The goal is a crystal with a change in volume per atom of 0.33 %, within 0.03 %. The candidates are 10 gallium-doped crystals that contain germanium. We compute them one after another with PBEsol in VASP.

Earlier calculations give the distance to the site's neighbours of each candidate, as listed below.

| candidate | crystal structure | defect | mean distance to neighbours (Å) |
|---|---|---|---|
| ScAgGe | P-62m | Ga-doped, cell of 27 atoms | 2.7623 |
| Co4Si3Ge | R3 | Ga-doped, cell of 32 atoms | 2.5605 |
| BeCdGe2P4 | I-4 | Ga-doped, cell of 40 atoms | 2.3681 |
| TiSi2GeO8 | Pm | Ga-doped, cell of 48 atoms | 1.9438 |
| Si4GeC | Pm | Ga-doped, cell of 36 atoms | 2.0383 |
| SiGe | zinc blende | Ga-doped, cell of 32 atoms | 2.4215 |
| ScTaGe2Te2 | P4mm | Ga-doped, cell of 24 atoms | 2.7499 |
| Hf2NiPtGe2 | R3m | Ga-doped, cell of 24 atoms | 2.5872 |
| Si9Ge | Imm2 | Ga-doped, cell of 30 atoms | 2.3853 |
| CdGeO3 | R-3c | Ga-doped, cell of 40 atoms | 1.9873 |

The choice of candidates follows a trend in earlier results for gallium-doped crystals that contain germanium. There, a larger distance to the site's neighbours mostly comes with a smaller change in volume per atom.

The first candidate is Ga-doped Hf2NiPtGe2. Its change in volume per atom comes out as 0.16 %.

The result is too low. We therefore pick a crystal with a smaller distance to the site's neighbours: Ga-doped SiGe, at 2.4215 Å. It gives 0.33 %.

It matches 0.33 % within the tolerance. The search ends after two runs.